Among 10 crystals that contain lead, one with a volume per atom of 14.22 Å³, within 0.70 Å³, was sought. Each candidate was calculated in turn with MACE-MPA-0 in MACE 0.3.16.

The mean atomic mass of each candidate was already known and is listed below.

```
candidate   structure  mean atomic mass (u)
Sn2Pb3Se4S         Cm                   121
CaHfSnPbO6      F-43m                    64
Ti6GaPb          Pm-3                    71
NbSnPb2S6      P4/mmm                    82
InPb2          I4/mmm                   176
Pb3TeSe2         Immm                   151
NiPb3P4         I-42m                   101
HgPb5Te6        P-6m2                   167
Nb2Pb4O9        P-3m1                    77
Ti2SnPb3O9       P4mm                    65
```

Previous results for crystals that contain lead indicated that the volume per atom mostly rose with the mean atomic mass, those with a higher mean atomic mass having a larger volume per atom. The search followed this. The search began with Sn2Pb3Se4S, which gave 28.76 Å³. This was too high, so a crystal with a lower mean atomic mass came next: CaHfSnPbO6, whose mean atomic mass was 64 u. It gave 13.88 Å³. The crystal sought had been found, after two runs.